Reaching a set volume per atom in Nb2W2Se7S (P3m1) by changing the pressure

The question is at which pressure the volume per atom of Nb2W2Se7S (P3m1) reaches 19.204 Å³, within 0.100 Å³. We answer it with LDA calculations in VASP. Only 0, 2, 4 and 8 GPa are possible settings for a run here.

We start at 0 GPa and get 19.879 Å³.

So far the result is too high. The physics helps here: pressure lowers the volume per atom. Following that, we run 2 GPa and obtain 19.173 Å³.

That lands within the tolerance around the target 19.204 Å³, and we stop.

Between the runs, a setting of about 1.91 GPa would hit 19.204 Å³ exactly.